This search targets a minimum direct gap of 2.671 eV, within 0.100 eV, among 11 crystals that contain aluminium. Each candidate is calculated separately with PBEsol+D3 in SIESTA. Earlier calculations give the mean nearest-neighbour distance of each candidate:

```
candidate          mean nearest-neighbour distance (Å)
Al3In2As3P2 (R3m)                               2.4594
AlGa3Sb4 (P-4m2)                                2.6515
AlCuO2 (R-3m)                                   1.8672
Al6Sb2As3P (Pmm2)                               2.4948
AlN (NiAs type)                                 2.0379
Al6PN5 (Cm)                                     1.9227
GaAl3N4 (P-43m)                                 1.8982
Al3BAs4 (P-43m)                                 2.2652
Al3SbAs2 (I-4m2)                                2.5093
Al3AsP2 (Imm2)                                  2.3808
Al5InAs6 (P31m)                                 2.4713
```

For crystals that contain aluminium, a smaller minimum direct gap has mostly been found together with a larger mean nearest-neighbour distance, and the selection relies on this. The first candidate is Al6PN5, with a minimum direct gap of 0.666 eV. The result falls short of the target. We turn to AlCuO2, whose mean nearest-neighbour distance is smaller at 1.8672 Å, and obtain 2.607 eV. This is the crystal sought, and the search ends after two runs.